### The pressure at which ZnGeP2 (chalcopyrite) reaches a target density

We sought the pressure at which the density of ZnGeP2 (chalcopyrite) reaches 4.15 g/cm³, within 0.02 g/cm³, using PBEsol calculations in the unnamed plane-wave code. The calculations are limited to -1, 0, 0.3, 0.7, 3, 5, 7.5 and 10 GPa.

The starting point was 3 GPa, which gave 4.36 g/cm³. So far the result is too high. It is known that pressure raises the density. The search therefore moves to 0.3 GPa. There the value is 4.23 g/cm³. Drawing a straight line through the last two results gives about -1.36 GPa for the target. The closest setting available, -1 GPa, gave 4.16 g/cm³. This lies within the tolerance of the target value. No further runs are needed.